# Adjusting the biaxial strain in the (001) plane to obtain a chosen band gap for SnSiO4 (Cmmm)

The aim is to find the biaxial strain in the (001) plane at which the band gap of SnSiO4 (Cmmm) reaches 2.67 eV, within 0.02 eV. Calculations with r2SCAN+D3(BJ) in VASP are used to answer this. Runs can be performed at 0, +0.8, +1.6 and +2.4 %, and at no settings in between.

The search begins at 0 %, with a result of 3.08 eV. The opening run sat at one end of the available settings, and the value it produced was too high. The remaining candidates all lie on one side, so +0.8 % comes next. Its result is 2.94 eV.

From the last two runs, a linear estimate puts the target at about +2.34 %. The closest setting available is +2.4 %, and there the result is 2.68 eV. With 2.68 eV at +2.4 %, the target of 2.67 eV is met. The search took three runs.